This part of the work searches over strain along [100] under uniaxial stress for GeSn (Pmma) until its transverse strain matches -0.19 % to within 0.04 %, using PBEsol calculations in GPAW 26.7.0. Runs are only possible at -1.6, -0.8, +0.8 and +1.6 %.

At -1.6 %, the starting point, the result is 0.49 %. So far the result is too high. Since a crystal that is stretched in one direction usually shrinks across it, we moved to -0.8 % next, and that gave 0.23 %.

From the last two points, a straight line hits the target at roughly +0.49 %. The closest setting on offer is +0.8 %, with a result of -0.21 %. This meets the target of -0.19 % within the tolerance, and the search is finished.